Calculations with r2SCAN, performed in VASP 6.6.1, are used to locate the biaxial strain in the (0001) plane at which Si7Sn (P3m1) has a mean nearest-neighbour distance of 2.394 Å, within 0.001 Å. Within this study, a crystal can be computed at -1, 0, +1 and +2 % only.

Starting at 0 % gives a value of 2.383 Å. It is well established that stretching a crystal usually moves its atoms apart. As the current result was too low, the setting +1 % was the sensible next choice, and it returned 2.389 Å. A straight line through the last two runs reaches the target at about +1.8 %. The nearest available setting is +2 %, which gives 2.394 Å. That is close enough to the target of 2.394 Å, so the search stops after three runs.